We look for the biaxial strain in the (001) plane at which the density of AlCu2BS4 (I-4) reaches 3.77 g/cm³ within 0.01 g/cm³, and answer this with r2SCAN calculations in the unnamed plane-wave code. The available settings are -0.8, 0, +0.8 and +1.6 %, and no others.

The search begins at −0.8 %, where the result is 3.80 g/cm³. So far the result is too high, and stretching a crystal usually lowers its density. The search therefore continues with +0.8 % and obtains 3.74 g/cm³. A straight line through the two latest results crosses the target near 0.00 %. We therefore calculate at 0 %, the nearest setting, and get 3.77 g/cm³. This lies within the tolerance of the target, so the search ends.